Search among crystals that contain sulfur for a target Young's modulus

Which of 15 crystals that contain sulfur has a Young's modulus of 49.4 GPa, within 2.0 GPa? The Young's modulus is calculated one candidate at a time with PET-MAD-S 1.6+D3(BJ) in UPET. For each candidate, the formation energy from earlier calculations is shown in the table.

```
candidate	structure	formation energy (eV/atom)
In4Se3S	Pmn2_1	-0.69
NbAg3S4	P-43m	-0.56
BeCdSeS	P3m1	-0.77
In4TeSe2S	Cm	-0.62
ScAg2BiS4	P2/m	-0.93
Na8SeS3	Pm-3m	-1.34
AlAsSe2S2	P-4	-0.49
In2CS	P3m1	0.07
GaInS2	Pm	-0.79
Al4TeSe2S	R3m	-0.74
Hf3Se2S4	C2/m	-1.78
In2SeS	P-3m1	-0.71
In2SeS	P-6m2	-0.71
Zn3CdS4	P3m1	-0.98
Al2AsPSe4S4	P-4	-0.55
```

The choice is guided by earlier results for crystals that contain sulfur. In these, the Young's modulus is mostly lower where the formation energy is higher. A first calculation on AlAsSe2S2 gives 19.4 GPa. Too low. Next is Na8SeS3, whose formation energy is lower at −1.34 eV/atom. The result is 46.4 GPa. The value is below the target, so we pick a lower formation energy. Hf3Se2S4 has −1.78 eV/atom and gives 48.9 GPa. This meets the target of 49.4 GPa. The search ends here.